Among 9 crystals of three elements, which one has a maximum zone-centre phonon frequency without LO shift of 335.98 cm⁻¹, within 10.00 cm⁻¹? We calculate the maximum zone-centre phonon frequency without LO shift one candidate at a time with MACE-MPA-0+D3(BJ) in MACE.

The earlier calculations give us the volume per atom of every candidate, as the table shows:

| candidate | structure | volume per atom (Å³) |
|---|---|---|
| In2TeSe | P-6m2 | 32.41 |
| LiBiO2 | P4mm | 14.37 |
| ZrGeO4 | Pmn2_1 | 11.33 |
| Bi4As2Se3 | P-3m1 | 27.67 |
| Al4AsP3 | Amm2 | 20.71 |
| GePbP2 | R3m | 26.10 |
| SiPbCl6 | C2 | 29.10 |
| TiSn3Se8 | P-3m1 | 24.78 |
| Hf3Se5S | P31m | 23.43 |

We lean on earlier results for crystals of three elements here, which show that those with a larger volume per atom mostly have a lower maximum zone-centre phonon frequency without LO shift. We start with TiSn3Se8, and its maximum zone-centre phonon frequency without LO shift comes out as 234.44 cm⁻¹. Since that is too low, Al4AsP3, with a smaller volume per atom of 20.71 Å³, is next. Result: 421.97 cm⁻¹. Following a straight line through the last two results lands at a volume per atom near 22.58 Å³. Hf3Se5S, at 23.43 Å³, is the nearest remaining match, and it gives 287.74 cm⁻¹. So here is where the search ends up. Going by the results so far and the rule we used to steer it, the crystal we want should have its volume per atom somewhere between 20.71 Å³ and 23.43 Å³, but none of the untried candidates falls in that window. After three runs, the closest we got was the value of Hf3Se5S, at 287.74 cm⁻¹.